## The mean nearest-neighbour distance of BaCaTi2O6 (Imm2) as a function of the biaxial strain in the (100) plane

The question is at which biaxial strain in the (100) plane the mean nearest-neighbour distance of BaCaTi2O6 (Imm2) reaches 2.040 Å, to within 0.001 Å. Calculations with VASP 6.6.1 at the PBEsol level are used to answer it. Calculations are, however, available only at -1, 0, +1 and +2 %, so the answer must be drawn from these settings alone.

A first calculation at 0 % produces 2.020 Å. As the value is below the target and the direction is not yet known, a second point is taken at +1 %, giving 2.018 Å. Since the previous step led away from the target, the setting is taken to -1 % on the other side, where the result is 2.040 Å. This falls within the tolerance, and the search concludes after three runs.